Search over biaxial strain in the (001) plane for a chosen strain normal to the plane of Ti2CrN3 (Immm)

The task is to find the biaxial strain in the (001) plane at which the strain normal to the plane of Ti2CrN3 (Immm) reaches 0.6 %, within 0.1 %. Calculations with PBEsol in GPAW 26.7.0 answer this. Calculations are available only at -1.6, -0.8, +0.8 and +1.6 %.

At +0.8 %, the first run gives −0.6 %. A result that is too low calls for a change of setting. The change is chosen because a crystal that is stretched in a plane usually gets thinner across it. −1.6 % is taken next. It yields 1.2 %. A linear estimate from the last two runs puts the target near −0.80 %. The closest setting that can be used is −0.8 %. The run there gives 0.6 %. This value is close enough to the target. The search is complete.